Sought is the thickness of a film with (110) faces at which MgSiN2 (I-42d) has a band gap of 2.76 eV, within 0.02 eV. Calculations with PBEsol in SIESTA are used. Results can be obtained at 4.9, 8.1, 11.4 and 14.7 Å and at no intermediate or additional settings.

At 8.1 Å, a value of 2.57 eV is obtained. The value is too low. To find which way to go, a run at 11.4 Å is made, giving 2.76 eV. With this, 2.76 eV is matched within the tolerance after two runs, and the search is closed.